Density of ZnS (zinc blende) as a function of share of Zn replaced by Mg

The share of Zn replaced by Mg at which the density of ZnS (zinc blende) comes to 4.223 g/cm³, within 0.100 g/cm³, is sought. Calculations were performed with PBEsol in GPAW 26.7.0. No settings other than 0, 25, 50, 75 and 100 % were considered in the calculations.

The first run, at 100 %, gives 2.075 g/cm³. A value that was too low was obtained in the first run, which used one of the two extreme settings. The remaining candidates all lay on one side, and 50 % was taken next. The result was 3.063 g/cm³. Since the target was approached but not reached, the setting is moved further, to 25 %. This gives 3.615 g/cm³. The last step went the right way but not far enough, so 0 %, further on, is taken next. It gives 4.208 g/cm³. This value lies within the tolerance, so the search was concluded after four runs.